The task in this exercise is to find the strain along [001] under uniaxial stress that brings the minimum direct gap of Bi4Te3Se2S (Pm) to 0.534 eV, to within 0.004 eV, using PBE+D3(BJ) as implemented in VASP. Calculations are available only at the following settings: -3, -2, -1 and 0 %.

The first run, at -1 %, gives 0.587 eV. One run cannot show whether to increase or decrease the setting, and the value is too high. At -2 % we obtain 0.559 eV. From a linear estimate based on the last two results, the target lies near -2.9 %. At -3 %, the closest setting, the result is 0.537 eV. With this result inside the tolerance, the search ends after three runs.

Below, the runs just described are set out in the order they were performed.

```
strain (%)  minimum direct gap (eV)
-1                            0.587
-2                            0.559
-3                            0.537
```